For NiSi (Pnma), which share of Si replaced by As brings the lattice parameter c to 5.6853 Å, within 0.0040 Å? Each trial is a SevenNet-0 calculation in SevenNet 0.13.0. The available settings are 0, 6.25, 12.5 and 25 %. There are no runs at any other setting.

Starting point: 12.5 %, which gives 5.7035 Å.

That is too high, and one run does not tell us which way to go. So a second run at 6.25 %: it gives 5.6833 Å.

At 6.25 % the result is 5.6833 Å, within the tolerance. Done after two runs.